Which of 15 crystals of space group P31m has a shear modulus of 45 GPa, within 3 GPa? We calculate the shear modulus of one candidate at a time with MACE-MPA-0+D3(BJ) in MACE. Earlier calculations already give the mean nearest-neighbour distance of each candidate, listed below.

| candidate | mean nearest-neighbour distance (Å) |
|---|---|
| Ga9In3TeSe2S9 | 2.44 |
| AlGa2In9Se12 | 2.61 |
| Ga9In3Te2SeS9 | 2.45 |
| SiGeBi2Te6 | 2.64 |
| B6Sb5N | 1.98 |
| Ga3In9TeSe9S2 | 2.60 |
| AlIn2Si3C3N3 | 1.88 |
| MgZn5O6 | 1.98 |
| Al3Ga3Sb2As3P | 2.44 |
| Hf3Se5S | 2.60 |
| Al2Ga9InSe3S9 | 2.37 |
| AlGa9In2Se3S9 | 2.38 |
| Al2GaIn9Se12 | 2.61 |
| Al3Ga3SbAs3P2 | 2.42 |
| B6As5N | 1.88 |

In earlier results for crystals of space group P31m, candidates whose mean nearest-neighbour distance is larger mostly have a shear modulus that is lower. This guides which one the search tries. AlGa9In2Se3S9 goes first, with a shear modulus of 22 GPa. To raise the value, we try B6Sb5N, with a mean nearest-neighbour distance of 1.98 Å, which is smaller. It returns 47 GPa. With that, the search finds its crystal and ends.